We looked for the biaxial strain in the (001) plane that brings the volume per atom of HfN (rock salt) to 11.75 Å³ (tolerance 0.02 Å³), calculating with revPBE in the unnamed plane-wave code. Calculations can only be run at the following settings: -2.4, -1.6, -0.8 and 0 %.

The run at 0 % comes out at 11.91 Å³. So far the result is too high, and stretching a crystal usually gives it more volume. That points to −1.6 %, which gives 11.61 Å³. Drawing a straight line through the last two results suggests about −0.85 %. The nearest setting we can use is −0.8 %, giving 11.76 Å³. This is close enough to 11.75 Å³, and the search ends after three runs.